Calculations at the PBE level in VASP 6.6.1 are used here to find at which share of Al replaced by Ga the transverse speed of sound of AlAs (zinc blende) equals 2.804 km/s, within 0.030 km/s. For now, the runs are limited to the settings 0, 25, 50, 75 and 100 %.

A first run at 25 % comes out at 3.178 km/s. Next comes 75 %, because the value is too high and one run alone does not tell which way to go. This gives 2.933 km/s.

Since the value moved the right way but fell short, 100 % is tried next, with a result of 2.816 km/s. That is close enough to 2.804 km/s, and the search stops after three runs.